We want to know the biaxial strain in the (0001) plane for which the minimum direct gap of AlGaCu2O4 (P-3m1) comes to 3.195 eV within 0.008 eV. Calculations with G0W0@PBE, carried out in VASP 6.6.1, will tell us. The structures entering these calculations come from an earlier relaxation with PBE. The calculations in this exercise can only be run at the following settings: 0, +1, +2 and +3 %.

The first calculation, at 0 %, yields 3.288 eV. Since the first run already sat at an end of the range and came out too high, the search can only move the other way. +1 % gives 3.253 eV. If we draw a straight line through the two most recent results, it meets the target near +2.7 %. We therefore run at +3 %, the closest setting we can use, and get 3.124 eV. A straight line through the last two runs reaches the target at about +1.9 %. The nearest available setting is +2 %, and it gives 3.194 eV. This result is within the tolerance, which completes the search.

Taken together, the calculations above make up the following list of runs, given in chronological order.

| strain (%) | minimum direct gap (eV) |
|---|---|
| 0 | 3.288 |
| 1 | 3.253 |
| 3 | 3.124 |
| 2 | 3.194 |